For ZrAlNi (P-62m), the biaxial strain in the (11-20) plane is sought at which the volume per atom equals 16.19 Å³ within 0.03 Å³. All runs use PBE in SIESTA 5.4.2. The data cover the settings -1, 0, +1 and +2 % and no others.

The first run, at 0 %, gives 16.01 Å³.

Given that stretching a crystal usually gives it more volume, and that the present result is too low, the search continues with +2 %. The value there is 16.35 Å³.

A straight line through the last two runs reaches the target at about +1.1 %. The nearest available setting is +1 %, which gives 16.18 Å³.

That result meets the target of 16.19 Å³ within the tolerance, so no further runs are needed.

Listed in order of execution, the runs are as follows.

```
strain (%)  volume per atom (Å³)
0                          16.01
2                          16.35
1                          16.18
```